This search asks at which pressure AlB2SbP2 (P3m1) reaches a band gap of 0.413 eV, within 0.020 eV. GPAW with GLLB-SC supplies the values. Before these calculations, the crystal structures were relaxed with PBE. Only the settings 0, 2.5, 5 and 10 GPa are available for a run, and the search stays within them.

We start at 0 GPa and obtain 0.760 eV.

The search starts at the end of the available range, but the value there is too high. As a result, every remaining candidate lies on one side, and 5 GPa comes next. It yields 0.585 eV.

From a straight line through the last two points, the target lies at about 9.9 GPa. The nearest setting, 10 GPa, gives 0.403 eV.

The result falls within the tolerance, which completes the search.